### Finding the biaxial strain in the (001) plane that gives KCl (rock salt) a chosen volume per atom

At which biaxial strain in the (001) plane does the volume per atom of KCl (rock salt) reach 31.69 Å³, to within 0.10 Å³? Calculations with PBE in GPAW are used to find out. Calculations can be run only at the following settings: -3.6, -2.4, -1.2 and 0 %.

Starting at 0 %, we obtain 32.04 Å³.

So far the result is too high. Given that stretching a crystal usually gives it more volume, the setting on the side indicated is −2.4 %, and it yields 30.77 Å³.

A linear estimate from the last two runs puts the target at roughly −0.7 %. We therefore run at −1.2 %, the closest available setting, and obtain 31.40 Å³.

Since −1.2 % and 0 % are adjacent settings whose results lie on opposite sides of 31.69 Å³, and neither is close enough, no setting satisfies the tolerance. The best available is −1.2 %, which gives 31.40 Å³. Linear interpolation suggests the target would lie at about −0.7 %.